Finding the pressure that gives GaInSb2 (P3m1) the wanted maximum zone-centre phonon frequency without LO shift

Here the target is a maximum zone-centre phonon frequency without LO shift of 201.7 cm⁻¹ for GaInSb2 (P3m1), within 2.0 cm⁻¹, and the quantity we vary is the pressure. Calculations are done with PET-OMAD-S in UPET. Keep in mind that calculations are available only at 0, 1.5, 3, 4.5 and 6 GPa, so the answer has to be one of these settings.

The first run, at 4.5 GPa, gives 222.3 cm⁻¹. The value is above the target. With only one point we cannot yet tell the direction, so we try 1.5 GPa, which gives 205.5 cm⁻¹. Not far enough yet. A run further along, at 0 GPa, yields 196.3 cm⁻¹. We have run out of settings. The results for 0 GPa and 1.5 GPa, two neighbours in the list, bracket the target of 201.7 cm⁻¹, but each misses it by more than the tolerance allows. The nearer one is 1.5 GPa with 205.5 cm⁻¹. Linear interpolation between the two suggests a value of about 0.9 GPa would hit the target.